I searched 8 crystals of space group Amm2 that contain antimony for a formation energy of -0.525 eV/atom, with a tolerance of 0.020 eV/atom, calculating one candidate at a time with PBE in SIESTA.

I collected the mean nearest-neighbour distance of the candidates from earlier calculations in this table:

| candidate | mean nearest-neighbour distance (Å) |
|---|---|
| Sc2Hf4FeSb2 | 2.7764 |
| Al4SbAs3 | 2.5212 |
| La3Rh3Sn2Sb | 2.9435 |
| Al4SbP3 | 2.4341 |
| ScHf5FeSb2 | 2.7728 |
| Sc5HfFeSb2 | 2.8143 |
| Ga3InSb2As2 | 2.6118 |
| La3Rh3SnSb2 | 2.9460 |

For crystals of space group Amm2 that contain antimony, earlier results show that those with a larger mean nearest-neighbour distance mostly have a lower formation energy, so I used that to guide the choice. I started with Ga3InSb2As2, which gives -0.203 eV/atom. Since the value is too high, the next choice is Sc5HfFeSb2, whose mean nearest-neighbour distance is larger at 2.8143 Å. The result is -0.518 eV/atom. So this is the crystal I was looking for.